# Crystals that contain bismuth: screening by degree of spin polarisation near the Fermi level

Target: a degree of spin polarisation near the Fermi level of 100.39 % (within 3.00 %) among 12 crystals that contain bismuth. Candidates are calculated one at a time with PBEsol using Quantum ESPRESSO 7.5. Candidates listed with their known mean atomic mass:

```
candidate,structure,mean atomic mass (u)
ScFeBi2O6,C2/m,61.48
FeBiI,Pmn2_1,130.58
NiReBi,half-Heusler,151.29
ScRuBi2O6,R3,66.00
AlRuBi2O6,R-3,64.20
LaFe2BiO6,R32,55.56
FeOsBi2I2,P2/m,152.97
MnPtBi,P4_2/mmc,153.00
SrFePbBi,I4/mmm,139.91
TiAl2BiO6,R3,40.68
FeRuBi2O6,R3,67.09
AlRuBi2O6,C2/m,64.20
```

In earlier results for crystals that contain bismuth, those whose mean atomic mass is higher mostly have a lower degree of spin polarisation near the Fermi level. The selection follows this rule, restricted to crystals that contain bismuth.

ScRuBi2O6 comes first and gives 92.77 %.

The next candidate, LaFe2BiO6, has a lower mean atomic mass of 55.56 u and gives 58.34 %.

LaFe2BiO6 does not follow the rule of thumb, and the mean atomic mass evidently is not all that matters. The search goes on. The next candidate, TiAl2BiO6, has a lower mean atomic mass of 40.68 u and gives 99.76 %.

This crystal is the one that was looked for. No further candidates are checked.